## YSc2In2N5 (C2/m): matching a target Young's modulus by adjusting the share of In replaced by Al

Using SevenNet 0.13.0 with SevenNet-0, we search for the share of In replaced by Al at which YSc2In2N5 (C2/m) has a Young's modulus of 225.0 GPa, to within 5.0 GPa. Runs can be done at 25, 50, 75 and 100 %, but not at any setting in between or beyond.

At 50 %, the first result is 236.8 GPa. The value is above the target, but one run alone cannot tell us which way to move. A second run at 75 % gives 255.0 GPa. Drawing a straight line through the last two points puts the target near 34 %, so we run at 25 %, the closest setting available, and get 211.5 GPa. The search ends without a match. The neighbouring settings 25 % and 50 % give results on either side of 225.0 GPa, and neither falls within the tolerance. Closest is 50 %, at 236.8 GPa. Drawing a straight line between them puts the target at roughly 38 %.

All runs from this study are collected in the following table, from first to last.

```
share replaced (%)  Young's modulus (GPa)
50                                  236.8
75                                  255.0
25                                  211.5
```